Screening crystals of three elements by elastic constant C11

To identify, among 13 crystals of three elements, a crystal with an elastic constant C11 of 111.42 GPa to within 10.00 GPa, MACE-MPA-0 calculations in MACE are carried out for one candidate after another. Earlier calculations give the volume per atom of each candidate, as listed in the table below.

| candidate | structure | volume per atom (Å³) |
|---|---|---|
| Ti7Al4Ru3 | P4mm | 15.66 |
| Cu3BiS4 | P-43m | 20.49 |
| ZrCdO3 | R3c | 13.52 |
| Ga7As3P4 | R3m | 22.03 |
| TiTaC | R3m | 13.48 |
| CuRh2Te4 | spinel | 24.19 |
| Ni4PtSi3 | R3 | 12.10 |
| Sc2ZnO4 | spinel | 12.25 |
| Mg3Ni3As4 | P-43m | 18.82 |
| Zr2TiS6 | P-3m1 | 17.82 |
| AlGa2Sb3 | P3m1 | 29.78 |
| Cu6PbSb | P4/mmm | 15.10 |
| LaSnB12 | P4/mmm | 10.40 |

Which candidate to try is decided with reference to crystals of three elements, for which earlier work shows that a larger volume per atom is mostly accompanied by a lower elastic constant C11. The calculation for Cu3BiS4, the first candidate, yields 69.62 GPa. To raise the result, a candidate with a smaller volume per atom is needed, and Zr2TiS6 (17.82 Å³) is calculated next, giving 250.47 GPa. The two most recent results, taken as lying on a straight line, indicate a volume per atom of approximately 19.87 Å³. Mg3Ni3As4, with 18.82 Å³, is closest to this and yields 107.76 GPa. This crystal therefore meets the requirement, and the search is complete.